We look for the biaxial strain in the (0001) plane at which MoSeS (P-6m2) has a band gap of 0.780 eV. A result within 0.007 eV of this counts as a match. All runs use PBE+D3(BJ) in VASP. We cannot choose any setting we like here. The only ones we can run are -2.4, -1.6, -0.8 and 0 %.

We begin at −1.6 %. This first run gives 0.801 eV. The result is higher than we want, but one run cannot tell us the direction to take. We therefore make a second run at −0.8 %, which gives 0.777 eV. Because this is within the tolerance, the search is finished after two runs. If we want exactly 0.780 eV, interpolating between the runs gives a setting of about −0.900 %.